Finding the biaxial strain in the (001) plane at which Au2PbP2 (Cmcm) reaches a target mean nearest-neighbour distance

Here the biaxial strain in the (001) plane is varied until the mean nearest-neighbour distance of Au2PbP2 (Cmcm) comes to 2.381 Å, allowing 0.002 Å either way. Each run is a PBEsol calculation in VASP 6.6.1. Runs can be set up at -1.5, -0.75, 0, +0.75 and +1.5 %, but not at any setting other than these.

A first run at 0 % comes out at 2.389 Å. Here it helps to recall that stretching a crystal usually moves its atoms apart. The value is currently too high, so the next run uses -1.5 % and gives 2.374 Å. The linear estimate from the last two runs is about -0.80 %. The nearest setting I can use is -0.75 %, and it gives 2.381 Å. That counts as a match for the target, and the search is finished after three runs.